Runs with PBE in the unnamed code are used to find the isotropic strain at which KCl (rock salt) has a volume per atom of 37.08 Å³, to within 0.50 Å³. Calculations are available only at the following settings: -5.54, -5.5, -4.84, -2.25, 0 and +4.2 %.

The first setting tried is −4.84 %, and the value there is 27.99 Å³. Because a stretched lattice has more volume per atom, a value that is too low points the search towards 0 %, where the result is 32.48 Å³. Drawing a straight line through the last two results gives about +4.959 % for the target. The run is made at +4.2 %, the nearest available setting, and yields 36.75 Å³. That is close enough to 37.08 Å³, and no further runs are made. In total three runs were needed.